### Which share of Ag replaced by Cu gives ScAg (CsCl type) the wanted Young's modulus

At which share of Ag replaced by Cu does the Young's modulus of ScAg (CsCl type) reach 105.53 GPa, within 1.00 GPa? We answer this with PET-OMAD-S calculations in UPET 0.3.1. The choice of settings is limited to 0, 25, 75 and 100 %.

A first run at 75 % returns 100.62 GPa. Since the value is too low and the direction is unknown, we try 0 %. This gives 85.75 GPa.

A straight line through the last two runs reaches the target at about 100 %. The nearest available setting is 100 %, which gives 106.22 GPa. The value is close enough to the target, so the search ends after three runs.